We look for the biaxial strain in its plane that brings the ionisation energy of TlI (single layer) to 5.49 eV, allowing a tolerance of 0.02 eV. The calculations use PBE in ABINIT 10.8.3. Calculations are available only at 0, +1.5, +3 and +4.5 %, so the answer has to be one of these settings.

The search opens with a run at 0 %, which gives 5.33 eV. Starting from the end of the range gave a value that was too low. That leaves settings on one side only. With +3 % the result is 5.55 eV. A linear estimate based on the last two results gives about +2.2 %. The closest setting available is +1.5 %, and there the result is 5.45 eV. No available setting meets the tolerance. The neighbouring settings +1.5 % and +3 % bracket 5.49 eV, yet both miss it. +1.5 % comes closest, with 5.45 eV, and linear interpolation puts the target at roughly +2.1 %.